We look for the biaxial strain in the (0001) plane at which InN (wurtzite) has a mean nearest-neighbour distance of 2.171 Å, within 0.002 Å. The runs use PBE in VASP. Calculations exist for -1.2, 0, +1.2 and +2.4 % and for no other settings.

The first run, at 0 %, gives 2.184 Å. The value so far is too high. Since stretching a crystal usually moves its atoms apart, the next setting is -1.2 %. It gives 2.171 Å. The result meets the tolerance. We stop here.